**Picking a crystal by its formation energy from crystals that contain gallium**

We look for a formation energy of −0.28 eV/atom, within 0.02 eV/atom, among 10 crystals that contain gallium, calculating one candidate at a time with PBE in GPAW 26.7.0. Here are the candidates with their known mean atomic mass:

```
candidate     structure  mean atomic mass (u)
AlGaSe3             R32                  66.7
AlGaIn2Sb3As         Pm                  95.8
GaAuSe2           I-42m                 106.2
Zr3Ga2           P4/mbm                  82.6
Al2Ga2AsP3         Fmm2                  45.2
AlGa2In9As12         Cm                  87.5
Sc3HfAl2Ga2        C2/m                  63.3
YGaN2             P-4m2                  46.7
SrZn2Ga2           Imm2                  71.6
GaInSb2           P-4m2                 107.0
```

In earlier results for crystals that contain gallium, the formation energy mostly rises with the mean atomic mass, so a higher mean atomic mass points to a higher formation energy. This guides our choice.

We start with Zr3Ga2. Its formation energy comes out as −0.54 eV/atom.

This lies below the target. A crystal with a higher mean atomic mass comes next, namely GaInSb2 (107.0 u), and the result is −0.14 eV/atom.

Fitting a straight line to the last two points suggests a mean atomic mass of about 98.5 u. The candidate closest to that is AlGaIn2Sb3As (95.8 u): −0.17 eV/atom.

This lies above the target. A crystal with a lower mean atomic mass comes next, namely AlGa2In9As12 (87.5 u), and the result is −0.27 eV/atom.

This is the crystal we were looking for.